### Finding the biaxial strain in the (001) plane at which GeSnO4 (P2_1/c) has the desired band gap

At what biaxial strain in the (001) plane does the band gap of GeSnO4 (P2_1/c) reach 0.61 eV, within 0.01 eV? This is determined by calculations with PBE in GPAW. Runs may be made at 0, +1, +2 and +3 %. No other settings are possible.

The first run, at 0 %, gives 0.74 eV. The first value, obtained at the extreme setting, exceeds the target. Only one side is left open, and the next run, with +1 %, gives 0.66 eV. By a linear estimate from the last two runs, the target lies near +1.6 %. The closest available setting, +2 %, gives 0.61 eV. This agrees with the target of 0.61 eV within the tolerance. The search stops.